Which of 13 crystals that contain gallium comes to a band gap of 0.665 eV, within 0.040 eV, was determined through successive PBE+D3(BJ) calculations in CP2K, one candidate per run.

Earlier calculations give the formation energy for each candidate, as shown below.

| candidate | structure | formation energy (eV/atom) |
|---|---|---|
| Ga2InB2As5 | I-4m2 | 0.0658 |
| Al2GaInP4 | P3m1 | −0.4051 |
| GaInS3 | R-3 | −0.6812 |
| GaTlGe2Te2 | R3m | −0.0836 |
| GaCu2BSe4 | I-4 | −0.2664 |
| Ga3InAs2N2 | Amm2 | −0.0508 |
| AlGaInP3 | Imm2 | −0.3949 |
| AlGaIn2P4 | R3m | −0.3492 |
| GaTlS2 | P-6m2 | −0.3951 |
| GaInSb2 | I-42d | −0.0852 |
| Ga2TeSe | Cm | −0.4340 |
| GaB5Sb3N3 | C2 | 0.2038 |
| GaInAsN | Pmm2 | −0.0081 |

Earlier results for crystals that contain gallium show that those with a higher formation energy mostly have a smaller band gap, and this trend guided the choice. Starting with GaInSb2, the calculation gives a band gap of 0.000 eV. The result lies below the target, and the search moves to a lower formation energy. For Ga2TeSe (−0.4340 eV/atom) the calculation yields 0.663 eV. This crystal is therefore the one that was sought, and the search ended there.